Goal: a volume per atom of 9.864 Å³ for Hf2SiGeO8 (I-4), within 0.040 Å³, by varying the biaxial strain in the (110) plane. All runs use PBE in VASP. Calculations can be run at -3, -1.5, 0, +1.5 and +3 % and at no other settings.

The search starts at −1.5 % with a result of 10.037 Å³. With the value too high, the search moves toward −3 % because stretching a crystal usually gives it more volume. That run gives 9.870 Å³. With this result inside the tolerance, the search for 9.864 Å³ is complete.